The search covers 11 crystals of four elements for a Debye temperature of 560.90 K ± 10.00 K. Each candidate is calculated separately with MACE-MPA-0 in MACE.

The table lists the mean nearest-neighbour distance of every candidate, taken from earlier calculations.

```json
[
  {"candidate": "ScZn4AlO7", "structure": "P6_3/mmc", "mean nearest-neighbour distance (Å)": 1.98},
  {"candidate": "SrZrSeO2", "structure": "P4/mmm", "mean nearest-neighbour distance (Å)": 2.41},
  {"candidate": "La2ScAlO6", "structure": "Fm-3m", "mean nearest-neighbour distance (Å)": 2.08},
  {"candidate": "Y2AlGa2N5", "structure": "R-3m", "mean nearest-neighbour distance (Å)": 2.21},
  {"candidate": "Mg3HgTe2S2", "structure": "P3m1", "mean nearest-neighbour distance (Å)": 2.61},
  {"candidate": "TiCoSi2Ge2", "structure": "R3m", "mean nearest-neighbour distance (Å)": 2.40},
  {"candidate": "Al4CoNi3Si4", "structure": "Cm", "mean nearest-neighbour distance (Å)": 2.34},
  {"candidate": "Sr3Ta2NbO9", "structure": "P-3m1", "mean nearest-neighbour distance (Å)": 2.19},
  {"candidate": "Ba2TaInO6", "structure": "P4/mmm", "mean nearest-neighbour distance (Å)": 2.21},
  {"candidate": "CaLaAl2O6", "structure": "Fm-3m", "mean nearest-neighbour distance (Å)": 2.05},
  {"candidate": "Y2Pt2SbAs", "structure": "R3m", "mean nearest-neighbour distance (Å)": 2.79}
]
```

Among crystals of four elements, a larger mean nearest-neighbour distance has mostly gone with a lower Debye temperature in earlier results. The search uses this to choose candidates.

Starting with CaLaAl2O6, the calculated Debye temperature is 577.96 K. The result is above target. Next is La2ScAlO6, with a larger mean nearest-neighbour distance of 2.08 Å, giving 557.49 K. La2ScAlO6 meets the target with 557.49 K, after two runs.